How to search films with (001) faces for a target ionisation energy

Which of these 12 films with (001) faces has an ionisation energy of 4.95 eV, to within 0.10 eV? To find out, we calculate the ionisation energy for one candidate at a time, using HSE06@PBE in GPAW. The crystal structures used here were relaxed beforehand with a different method, r2SCAN.

Before we begin, it helps to look at the band gap of each candidate. The values come from earlier calculations and are shown below.

| candidate | crystal structure | film | band gap (eV) |
|---|---|---|---|
| RuS2(001) | Pnnm | 19.8 Å | 1.0 |
| PbTe(001) | rock salt | 16.1 Å | 1.2 |
| NbAlO4(001) | C2/m | 12.3 Å | 5.3 |
| SiGeO4(001) | P-42_1m | 16.7 Å | 2.9 |
| Na4ZnCdS4(001) | I222 | 10.9 Å | 3.1 |
| SiGe2(001) | C2/c | 6.5 Å, H-capped | 1.8 |
| Pb2TeSe(001) | C2/m | 14.5 Å | 1.0 |
| BaTeO3(001) | P2_1/m | 20.3 Å | 3.8 |
| MgHf2O5(001) | Cmcm | 10.4 Å | 5.2 |
| NaSbO2(001) | C2/c | 10.9 Å | 2.7 |
| Si(001) | diamond | 5.4 Å, H-capped | 2.7 |
| MgGeO3(001) | Pnma | 9.9 Å | 3.6 |

Let us use what is already known about films with (001) faces. For these crystals, earlier results show that a larger band gap mostly comes with a higher ionisation energy, and this helps us decide which candidate to try.

To begin, we calculate Na4ZnCdS4(001) and obtain an ionisation energy of 5.57 eV. To bring the value down, a crystal with a smaller band gap is needed. NaSbO2(001), with a band gap of 2.7 eV, gives 5.46 eV. Since the value exceeds the target, the next candidate should have a smaller band gap. The calculation for SiGe2(001), whose band gap is 1.8 eV, gives 5.02 eV. Because this result is within the tolerance, this crystal is the one we were looking for.